A series of MACE-MPA-0+D3(BJ) calculations with MACE was used to identify the biaxial strain in the (0001) plane at which the in-plane stress of ZrSnSe4 (P-3m1) comes to −3.1 GPa, within 0.3 GPa. Calculations are available only at the following settings: -2.4, -1.2, +1.2 and +2.4 %.

The first setting, −1.2 %, gives a value of −1.6 GPa. Because more stretching needs more tensile stress, a value that is too high indicates on which side the target lies. The next run was therefore made at −2.4 % and yielded −3.3 GPa. The tolerance is thus satisfied, and the search terminates after two runs.